Young's modulus of KH (rock salt) as a function of share of K replaced by Na

We search for the share of K replaced by Na that brings the Young's modulus of KH (rock salt) to 34 GPa. The tolerance is 1 GPa. All runs use PBEsol in Quantum ESPRESSO. Calculations can be done for 0, 25, 50, 75 and 100 % and for no other setting.

We start at 100 %. The result is 48 GPa.

The first run at an extreme setting gave a value that was too high. This leaves settings on one side only. We therefore try 50 %. The result is 34 GPa.

The result lies within the tolerance. No further runs are needed.